Sn4PbS5 (I4/mmm): adjusting biaxial strain in the (001) plane to reach a target in-plane stress

Target: an in-plane stress of 1.135 GPa for Sn4PbS5 (I4/mmm), with a tolerance of 0.200 GPa. The setting to vary is the biaxial strain in the (001) plane, and the calculations use PET-OMAD-S in UPET 0.3.1. Only the settings -1.5, -0.75, +0.75 and +1.5 % are available, so the search is limited to these values.

We start at -1.5 % and get -2.639 GPa. So far the result is too low. We know that more stretching needs more tensile stress, so the next run uses -0.75 %. It gives -1.263 GPa. A straight line through the last two runs reaches the target at about +0.56 %. The nearest available setting is +0.75 %, which gives 1.136 GPa. This is within the tolerance, so the search ends here.